### Tuning the minimum optical phonon frequency of MgTiO3 (R-3) by pressure

Target: minimum optical phonon frequency of 243.1 cm⁻¹ for MgTiO3 (R-3), within 0.8 cm⁻¹. Setting to vary: pressure. Calculations with PET-MAD-S 1.6 in UPET. The available settings are 0, 2.5, 5 and 10 GPa. Nothing in between can be run.

Started at 0 GPa. Result: 227.8 cm⁻¹. Too low at the first run, which sat at the edge of the settings. So we can only go one way. The next run uses 2.5 GPa. Result: 232.6 cm⁻¹.

From a straight line through the last two results: about 8.0 GPa. Nearest setting, 10 GPa, gives 243.4 cm⁻¹. The result is within the tolerance. The search is finished after three runs.